At which biaxial strain in the (110) plane does the density of CdO (rock salt) come to 8.10 g/cm³, within 0.01 g/cm³? I answered this with PBEsol calculations in VASP 6.6.1. Runs can be done at -1, 0, +1 and +2 % and at no other setting.

I started at +2 %, which gave 8.02 g/cm³. The current value is too low. Stretching a crystal usually lowers its density, so I chose 0 % as the next setting. It gave 8.18 g/cm³. A straight line through the last two runs reaches the target at about +1.0 %. The nearest setting available is +1 %, and it gave 8.10 g/cm³. Since this lies within the tolerance, no further runs were needed. The search took three runs in total.